Candidates: 9 crystals of space group R3m. Wanted: a minimum direct gap of 0.474 eV, tolerance 0.080 eV. The minimum direct gap is computed candidate by candidate with LDA in SIESTA. Known formation energies from earlier calculations, listed by candidate:

| candidate | formation energy (eV/atom) |
|---|---|
| Ga5As4P | -0.344 |
| Al4GaN5 | -1.709 |
| Ga3P3H2 | -0.255 |
| Ge4SnTe4S | -0.199 |
| Zn5Se2S3 | -0.746 |
| ZnHgS2 | -0.584 |
| Si6GeSn | 0.067 |
| InAgS2 | -0.507 |
| ScBN2 | -1.259 |

Guide for this search: among crystals of space group R3m, those with a higher formation energy mostly have a smaller minimum direct gap. This comes from earlier results.

1. Starting candidate: Ga5As4P, with 0.666 eV.
2. Too high. So the next pick has a higher formation energy. Ga3P3H2, with -0.255 eV/atom, gives 1.395 eV.
3. Unexpected: Ga3P3H2 ends up further from the target. The formation energy is not the whole story. The search continues. To bring the value down, we take Si6GeSn, which has a higher formation energy (0.067 eV/atom). This gives 0.186 eV.
4. The two latest results on a straight line point to a formation energy near -0.010 eV/atom. Of the remaining crystals, Ge4SnTe4S is closest, with -0.199 eV/atom. It gives 0.431 eV.

This crystal fits. The search is complete after four runs.